### Looking for a target defect formation energy among silicon vacancies in crystals that contain silicon

Which of these 12 silicon vacancies in crystals that contain silicon reaches a defect formation energy of 2.41 eV (within 0.09 eV)? We check one candidate after another with SevenNet-l3i5 calculations in SevenNet.

Here is the outward shift of the neighbours of each candidate, taken from earlier calculations.

| candidate | crystal structure | defect | mean outward shift of neighbours (Å) |
|---|---|---|---|
| Ni6SiGe | P4/mmm | Si vacancy, cell of 31 atoms | 0.00 |
| SnGeSiC | Pm | Si vacancy (next to 4 Ge), cell of 23 atoms | -0.50 |
| Si3N4 | P31c | Si vacancy (site 2 of 2), cell of 27 atoms | 0.37 |
| HfCo2Si2 | I4/mmm | Si vacancy, cell of 24 atoms | -0.16 |
| RuSi | P2_13 | Si vacancy, cell of 31 atoms | -0.02 |
| Si5Ge3 | Cm | Si vacancy (site 4 of 5), cell of 31 atoms | -0.28 |
| Si4Ge3Sn | R3m | Si vacancy (site 3 of 4), cell of 31 atoms | -0.35 |
| Si | diamond | Si vacancy, cell of 31 atoms | -0.25 |
| Si4GeC | P3m1 | Si vacancy (next to 1 Ge and 3 Si), cell of 23 atoms | -0.35 |
| Si3Ge7 | R3m | Si vacancy (site 3 of 3), cell of 29 atoms | -0.25 |
| HfTiSi4 | F222 | Si vacancy (14-fold site), cell of 35 atoms | -0.02 |
| TiNbSi4 | Amm2 | Si vacancy (site 2 of 4), cell of 29 atoms | -0.06 |

In earlier results for silicon vacancies in crystals that contain silicon, the crystals with a higher defect formation energy were mostly the ones with a larger outward shift of the neighbours, so we use the outward shift of the neighbours to guide the search. We start with the Si vacancy in TiNbSi4, which gives 0.98 eV. That is too low. The next candidate, the Si vacancy in RuSi, has a larger outward shift of the neighbours (-0.02 Å) and gives 2.35 eV. So this crystal matches within the tolerance, and the search stops here.